Picking out one of the crystals of four elements by its formation energy

Here 13 crystals of four elements are screened for a formation energy of −1.473 eV/atom, with a tolerance of 0.100 eV/atom, by calculating one candidate after the other with PBE in CP2K. Here are the values of volume per atom for the candidates, all from earlier calculations:

| candidate | structure | volume per atom (Å³) |
|---|---|---|
| SiSnCO6 | P2 | 13.2 |
| VGeSnC | Pmm2 | 19.4 |
| NaLiV2O6 | C2/c | 14.3 |
| Zr3WSi5Ge3 | P2 | 16.5 |
| Ti2WMoSi4 | Pmm2 | 14.8 |
| AlGaIn2O4 | P-3m1 | 12.7 |
| Si4Ge2SnC3 | I-4m2 | 15.7 |
| AlIn2As2P | I-4m2 | 26.5 |
| Ca2HfGeO6 | P4/mmm | 12.4 |
| Ca2TiTaO6 | I4/m | 12.1 |
| Si2Ge3Pb2C | Pmm2 | 24.0 |
| Li2TaVO6 | R-3 | 10.1 |
| LaLuCO | R3m | 16.7 |

For crystals of four elements, earlier results show that the formation energy is mostly higher where the volume per atom is larger, so the search follows that trend.

1. Zr3WSi5Ge3 was calculated first and gives a formation energy of −0.384 eV/atom.
2. The result is too high, so a crystal whose volume per atom is smaller comes next. That is AlGaIn2O4 (12.7 Å³), which gives −1.735 eV/atom.
3. From a straight line through the last two points, the target should lie at a volume per atom of around 13.4 Å³. SiSnCO6, at 13.2 Å³, is the closest of those left and gives −1.461 eV/atom.

This crystal fits the requirement, so no further candidates need to be checked.